PBE calculations in the unnamed code are used to find at which pressure the shortest interatomic distance of ZnAu (CsCl type) equals 2.669 Å, within 0.008 Å. The accessible settings are limited to -2, -1, 0, 0.9, 2.1, 4.5, 9, 15, 22.5 and 30 GPa, and no intermediate values can be run.

Starting at -2 GPa, the result is 2.777 Å. At this stage the value is too high. Given that pressure usually brings the atoms closer together, 0.9 GPa is the setting to try next, and it gives 2.753 Å.

A straight line through the last two runs reaches the target at about 11.05 GPa. The nearest available setting is 9 GPa, which gives 2.701 Å. The last two runs, joined by a straight line, put the target near 13.98 GPa. 15 GPa is the closest available setting and gives 2.671 Å. Here the result falls within the tolerance, which concludes the search.